Calculations with PBEsol, performed in Quantum ESPRESSO 7.5, were used to establish at which strain along [11-20] under uniaxial stress the maximum zone-centre phonon frequency without LO shift of CdO (wurtzite) came to 436 cm⁻¹ within a tolerance of 1 cm⁻¹. Only the settings -2, -1, 0, +1 and +2 % were accessible to the calculations.

Starting at 0 %, the calculation gave a value of 432 cm⁻¹. This was lower than the target. A single result did not show in which direction to move, so the calculation was repeated at +1 %, which gave 427 cm⁻¹. The last two results, joined by a straight line, pointed to roughly −0.8 %. Since −1 % was the nearest available setting, the run was made there, giving 436 cm⁻¹. As this was within the tolerance, the search stopped at that point.

The table below lists each of these runs in the order in which it was performed.

```
strain (%)  max. phonon at Γ, no LO shift (cm⁻¹)
0                                            432
1                                            427
−1                                           436
```